Target volume per atom for CsSnI3 (cubic perovskite): search over pressure

For CsSnI3 (cubic perovskite), the pressure giving a volume per atom of 37.9 Å³ within 0.7 Å³ is located by calculations with r2SCAN in the unnamed code. Runs can be performed at -2, -1, 0, 3, 5, 7, 15, 30, 50, 75 and 100 GPa, and at no other setting.

Starting at 3 GPa, the calculation returns 42.4 Å³. It is known that pressure lowers the volume per atom. As the value was too high, the search moved to 30 GPa, and the result was 28.8 Å³. Linear estimation from the last two runs places the target near 11.9 GPa. The closest available setting, 15 GPa, gives 33.4 Å³. Between 3 GPa and 15 GPa, where the target lies, the next run is made at 7 GPa. It gives 38.2 Å³. This is within the tolerance, and the search was stopped after four runs.